# Selecting among crystals of space group P4/nmm a crystal with a chosen Fermi velocity

Our question is which of 13 crystals of space group P4/nmm has a Fermi velocity equal to 2.08 ×10⁵ m/s, within a tolerance of 0.08 ×10⁵ m/s. We answer it by calculating one candidate at a time, with PBE in SIESTA 5.4.2.

The following table lists the known mean atomic mass of each crystal.

| candidate | mean atomic mass (u) |
|---|---|
| AgMo | 101.9 |
| TiAg | 77.9 |
| TiNi | 53.3 |
| ZrCu | 77.4 |
| WMo | 139.9 |
| TaMo | 138.4 |
| FeNi | 57.3 |
| NbCu | 78.2 |
| HfCd | 145.4 |
| CuW | 123.7 |
| TaCu | 122.2 |
| TiAu | 122.4 |
| CuMo | 79.7 |

Among crystals of space group P4/nmm, a higher mean atomic mass has mostly gone together with a higher Fermi velocity in earlier results. This helps us decide which candidate to try next.

1. To begin with, we calculate NbCu and find a Fermi velocity of 3.11 ×10⁵ m/s.
2. Since the value is too high, the next candidate should have a lower mean atomic mass. We take TiNi (53.3 u) and find 2.12 ×10⁵ m/s.

Since the value lies within the tolerance, this is the crystal we set out to find. In total the search required two runs.